Using Quantum ESPRESSO with PBE+D3(BJ), the band gap was computed candidate by candidate to find which of 10 crystals that contain gallium comes to 0.698 eV within 0.070 eV. Prior to computing the properties, each structure was relaxed with PBEsol. Each candidate's mean atomic mass, known before the search, is shown below.

<table>
<tr><th>candidate</th><th>mean atomic mass (u)</th></tr>
<tr><td>Al2GaAs2N (P3m1)</td><td>47.92</td></tr>
<tr><td>Ga2InBi3 (P3m1)</td><td>146.87</td></tr>
<tr><td>GaInAs2 (R3m)</td><td>83.60</td></tr>
<tr><td>Al2GaIn2As5 (Pm)</td><td>72.79</td></tr>
<tr><td>AlGa2Sb3 (I-4m2)</td><td>88.62</td></tr>
<tr><td>GaInSb2 (R3m)</td><td>107.02</td></tr>
<tr><td>Ga2CdS4 (I-4)</td><td>54.30</td></tr>
<tr><td>GaInO3 (R3c)</td><td>46.51</td></tr>
<tr><td>Ga2InSbAs2 (P3m1)</td><td>87.64</td></tr>
<tr><td>GaInN2 (R3m)</td><td>53.14</td></tr>
</table>

In earlier results for crystals that contain gallium, a higher mean atomic mass usually came with a smaller band gap. Candidates were selected with this in mind.

The search opens with GaInSb2, whose band gap comes out at 0.000 eV. Below target. Next is GaInAs2, chosen for its lower mean atomic mass (83.60 u), with the result 0.000 eV. Since the value falls short, a candidate with a lower mean atomic mass comes next. That is Ga2CdS4 (54.30 u), which gives 2.282 eV. A straight line through the last two results puts the target at a mean atomic mass of about 74.64 u. Of the remaining candidates, Al2GaIn2As5 comes nearest (72.79 u) and gives 0.445 eV. At the end of the search, no candidate matched. The results so far, combined with the rule that guided the selection, narrow the expected mean atomic mass to values between 54.30 u and 72.79 u. No candidate left untried falls within these bounds. The closest result, 0.445 eV, was obtained for Al2GaIn2As5 over four runs in total.